## A wanted minimum direct gap and where to find it among crystals of space group Pnma

Among 12 crystals of space group Pnma, we look for one whose minimum direct gap equals 0.635 eV to within 0.100 eV. The minimum direct gap is calculated with LDA in CP2K 2026.2, one candidate after another.

To steer the search we use the mean atomic mass, which is already known for every candidate, as shown in the table below.

```
candidate  mean atomic mass (u)
LaScO3                    46.37
MgSiO3                    20.08
BiSeBr                   122.62
Sb2S3                     67.94
ScSbSe3                   80.73
MgGeO3                    28.99
K2Te3                     92.20
GaSbSe3                   85.68
Sb2Se3                    96.09
MgTiO3                    24.03
BiSCl                     92.16
CdSnO3                    55.82
```

Within crystals of space group Pnma, earlier results show that a smaller minimum direct gap is mostly found together with a higher mean atomic mass, and we let this guide the choice. The search opens with MgSiO3, whose calculated minimum direct gap is 6.090 eV. Since the result is too high, Sb2Se3 comes next. Its mean atomic mass of 96.09 u is higher. The calculation gives 0.732 eV. This crystal thus meets the target of 0.635 eV within the tolerance, and the search is complete after two runs.